Question: at which biaxial strain in the (100) plane does the mean nearest-neighbour distance of Al2GaN3 (I4/mmm) reach 1.9721 Å, within 0.0020 Å? Answered with LDA calculations in CP2K. Runs are limited to -2.25, -1.5, -0.75 and 0 %.

Run 1 at 0 % yields 2.0066 Å. The value so far is too high. Since stretching a crystal usually moves its atoms apart, the next setting is −0.75 %, which gives 1.9958 Å.

A straight line through the last two runs reaches the target at about −2.40 %. Nearest available setting: −2.25 %, giving 1.9713 Å. This meets the target within the tolerance, and no further runs are needed.